The minimum direct gap of crystals with the wurtzite structure and the choice of a candidate

The aim is to find, among 10 crystals with the wurtzite structure, one with a minimum direct gap of 5.7 eV within 0.2 eV. Candidates are calculated one at a time with PBE0@PBE in GPAW. The crystal structures had been relaxed beforehand with a different method, PBEsol.

Known values of the mean atomic mass for the candidates are as follows.

| candidate | mean atomic mass (u) |
|---|---|
| CdS | 72.23 |
| LiCl | 21.20 |
| GaP | 50.35 |
| CdSe | 95.69 |
| CdTe | 120.00 |
| SnC | 65.36 |
| BN | 12.41 |
| ZnS | 48.72 |
| SiGe | 50.36 |
| MgSe | 51.64 |

Among crystals with the wurtzite structure, a higher mean atomic mass has in earlier results mostly gone with a smaller minimum direct gap. The search makes use of this. The search begins with SnC. Its minimum direct gap is calculated as 2.3 eV. Since the result is too low, LiCl is chosen next for its lower mean atomic mass of 21.20 u. The result is 8.1 eV. The last two results, joined by a straight line, point to a mean atomic mass near 39.47 u. The closest remaining candidate, ZnS (48.72 u), gives 4.2 eV. The search ends here without a match. On the results so far and the rule guiding the search, the sought crystal should have a mean atomic mass between 21.20 u and 48.72 u, but none of the untried candidates falls in that range. The nearest result was that of ZnS, at 4.2 eV.